# Which of the crystals that contain carbon reaches the wanted band gap

Calculations with mBJ in VASP 6.6.1 are used to find which of 10 crystals that contain carbon has a band gap of 6.6 eV. Candidates are taken one by one, and a deviation of up to 0.2 eV is accepted. The structures come from an earlier relaxation with r2SCAN. The mean atomic mass is already known for every candidate:

| candidate | mean atomic mass (u) |
|---|---|
| CsAlC2O6 (R-3) | 28.0 |
| Si7PbC8 (F-43m) | 31.2 |
| Ca3CdC4O12 (P-1) | 23.6 |
| Na2CO3 (C2/m) | 17.7 |
| CdSe3C (R-3c) | 72.3 |
| SiCO4 (I4_1md) | 17.3 |
| Si3GeC2 (Cc) | 30.2 |
| CdCoC2O6 (R-3) | 29.1 |
| CaCd3C4O12 (P-1) | 30.9 |
| Si2SnCO8 (Imm2) | 26.2 |

Among crystals that contain carbon, a higher mean atomic mass mostly goes with a smaller band gap, according to earlier results. The search uses this as a guide.

1. First comes Si7PbC8, with a band gap of 2.2 eV.
2. That is too low, so the next candidate has a lower mean atomic mass: Na2CO3, with 17.7 u. It gives 7.5 eV.
3. The value lies above the target, so the next candidate needs a higher mean atomic mass. Ca3CdC4O12, with 23.6 u, gives 6.8 eV.

This is the crystal the search was aiming for.